Which of 11 crystals of space group R3m that contain carbon has a density of 3.44 g/cm³, within 0.30 g/cm³? The density is calculated for one candidate at a time with PBEsol in VASP.

The mean atomic mass of each candidate is already known and is listed below:

```
candidate,mean atomic mass (u)
ZrNbC,65
HfNbC,94
TiNbC,51
TaNbC,95
Si6GeC3,28
Ta3GeSnC3,96
NbGaGeC,62
Ta2NbWC4,86
Zr2Hf2CN3,74
VGaC2,36
HfTiC,79
```

For crystals of space group R3m that contain carbon, earlier results suggest that the density is mostly higher where the mean atomic mass is higher. The choice of candidates follows this trend.

The calculation for HfNbC, the first candidate, gives 10.60 g/cm³. The result is above the target. The next candidate, VGaC2, has a lower mean atomic mass of 36 u and gives 5.08 g/cm³. Since the value is too high, the search turns to a lower mean atomic mass, choosing Si6GeC3 (28 u). It gives 3.33 g/cm³. Since the value is within the tolerance, this crystal is the answer, and no further crystals need to be checked.